Objective: find the pressure at which the mean nearest-neighbour distance of SrHfO3 (cubic perovskite) reaches 2.240 Å within 0.002 Å. Each run is a PBE calculation in GPAW. Runs are available only at the following settings: 0, 2, 4 and 8 GPa.

The first run is made at 0 GPa and gives 2.250 Å. The current result is too high. It is known that pressure usually brings the atoms closer together. Accordingly, 4 GPa is chosen next. Result: 2.233 Å.

A straight line through the two most recent results crosses the target at approximately 2.4 GPa. Calculated at 2 GPa: 2.241 Å. The search is terminated: the tolerance is satisfied after three runs.